Candidate search for a given band gap among crystals of space group Cmm2

Among 8 crystals of space group Cmm2, one with a band gap of 2.875 eV ± 0.080 eV is sought. Each candidate is calculated in turn, using PBE0 in VASP 6.6.1. Before these calculations, all structures had been relaxed with PBE. The mean atomic mass of each candidate is already known:

| candidate | mean atomic mass (u) |
|---|---|
| Zr2HfSiO8 | 43 |
| TaAg3Te2S2 | 103 |
| Hf2GeSnO8 | 56 |
| ZrHfSn2O8 | 53 |
| ZrHfSi2O8 | 38 |
| ZrHfGe2O8 | 45 |
| ZrHfTi2O8 | 41 |
| TaCuAg2Te2S2 | 97 |

For crystals of space group Cmm2, earlier results indicate that band gaps mostly fall as mean atomic masses rise. Candidates are chosen accordingly. First candidate: Zr2HfSiO8. Its band gap is 4.908 eV. Above target. TaAg3Te2S2, whose mean atomic mass is higher at 103 u, gives 2.828 eV. This is the crystal that was sought. The search ends.